Finding the pressure at which the maximum zone-centre phonon frequency without LO shift of Si5Ge3 (P-43m) is 476 cm⁻¹, within 1 cm⁻¹, took several PBEsol calculations in GPAW 26.7.0, which I describe below. The settings open to us are 0, 0.5, 1, 1.5 and 2 GPa, and no other values can be run.

My starting point was 0 GPa, and the result there was 466 cm⁻¹. Since the starting run sat at the extreme end of the range and its result was already too low, the search could only move the other way. I tried 0.5 GPa next and got 469 cm⁻¹. Drawing a straight line through the last two results puts the target at roughly 1.67 GPa. The closest setting I could use was 1.5 GPa, and there the result was 476 cm⁻¹. Since this lies within the tolerance, the search was complete after three runs.

All of the runs described so far are listed below, from first to last.

\begin{tabular}{lr}
\hline
pressure (GPa) & max. phonon at Γ, no LO shift (cm⁻¹) \\
\hline
0 & 466 \\
0.5 & 469 \\
1.5 & 476 \\
\hline
\end{tabular}